Using GPAW at the PBEsol level, we looked for a crystal among 8 films with (110) faces whose electron affinity is 2.6 eV, within 0.1 eV, one calculation at a time.

The table gives the band gap of each candidate, taken from earlier calculations.

\begin{tabular}{lrrr}
\hline
candidate & crystal structure & film & band gap (eV) \\
\hline
BPC2(110) & – & 11 Å, B at the surface & 0.4 \\
TlCuSe2(110) & I-42d & 8.3 Å & 0.2 \\
InN(110) & zinc blende & 7.1 Å & 0.6 \\
ZnSiAs2(110) & I-42d & 4.0 Å & 1.2 \\
CsCl(110) & CsCl type & 14.4 Å & 4.5 \\
CsLi2Cl3(110) & Cmcm & 14.6 Å & 5.3 \\
BaTe(110) & rock salt & 9.8 Å & 1.5 \\
Ba2PtH6(110) & Cmce & 5.4 Å & 2.0 \\
\hline
\end{tabular}

Among earlier results for films with (110) faces, those with a larger band gap mostly have a smaller electron affinity, which guides the choice here. For TlCuSe2(110), the first candidate, the electron affinity is 4.7 eV. The value is too high, so the next candidate, Ba2PtH6(110), has a larger band gap (2.0 eV). It yields 1.7 eV. A straight line through the last two results puts the target at a band gap of about 1.5 eV. Of those left, BaTe(110) comes nearest (1.5 eV), and it gives 2.6 eV. This meets the target of 2.6 eV, so it is the crystal in question.